# Search among crystals of four elements for a given effective hole mass

I want to find which of the 8 crystals of four elements reaches an effective hole mass of 1.673 mₑ, within 0.100 mₑ. To answer this I calculate one candidate at a time with r2SCAN+D3(BJ)-ATM in the unnamed code. Structural relaxation was done separately, with PBEsol, before the calculations reported here. From earlier calculations I already have the band gap of every candidate. They are listed here.

| candidate | structure | band gap (eV) |
|---|---|---|
| ZrHf2Si3N8 | P1 | 3.099 |
| AlGa2In2As5 | R3m | 0.423 |
| LaScTa2O8 | Cm | 3.923 |
| LaScNb2O8 | Cm | 3.387 |
| MgZnHgTe3 | C222_1 | 1.380 |
| MgZnHgTe3 | C222 | 1.215 |
| NaLiGa2Se4 | C222_1 | 2.462 |
| SrCaAsI | Pmm2 | 1.101 |

Among crystals of four elements, a larger band gap has mostly gone with a larger effective hole mass in earlier results, so I chose the next candidate on that basis.

1. The first candidate is SrCaAsI, with an effective hole mass of 0.896 mₑ.
2. The value lies below the target, which points to a larger band gap. The next candidate is MgZnHgTe3 (C222_1), with 1.380 eV, and it yields 0.326 mₑ.
3. With MgZnHgTe3 (C222_1) the result moved away from the target. So band gap alone does not settle it, and I continue. Since the result is below the target, I picked a crystal with a larger band gap: NaLiGa2Se4, at 2.462 eV. It gives 0.647 mₑ.
4. That is too low, so the next candidate should have a larger band gap. I chose ZrHf2Si3N8, whose band gap is 3.099 eV. It gives 1.615 mₑ.

That is within tolerance of the target, so this is the crystal the search was for.